To find which of 13 crystals of space group Cmmm came to a formation energy of -0.5223 eV/atom, within 0.0800 eV/atom, candidates were calculated singly in GPAW with PBEsol.

The following table lists the mean nearest-neighbour distance of every candidate, as obtained in earlier calculations.

\begin{tabular}{lr}
\hline
candidate & mean nearest-neighbour distance (Å) \\
\hline
Al7Ru & 2.7298 \\
K2BiSbF12 & 2.0348 \\
W4C3 & 2.1438 \\
CuAsF4 & 2.0833 \\
ZnCoF4 & 2.0111 \\
HfTiN & 2.1221 \\
W3MoSi8 & 2.5952 \\
Zr4Cu4HgGe & 2.6055 \\
LiY2MgNi & 2.7705 \\
MnAl4NiRu2 & 2.5278 \\
Hf4TlSn2 & 2.8418 \\
BaPt3O6 & 2.0531 \\
NbBiO4 & 2.0320 \\
\hline
\end{tabular}

The search was guided by a trend seen earlier for crystals of space group Cmmm: where the mean nearest-neighbour distance was larger, the formation energy was mostly higher as well. HfTiN was calculated first. Its formation energy was -1.3925 eV/atom. Too low. The search moved to a larger mean nearest-neighbour distance and chose MnAl4NiRu2, at 2.5278 Å, which gave -0.5508 eV/atom. The crystal therefore met the requirement, and the search stopped here.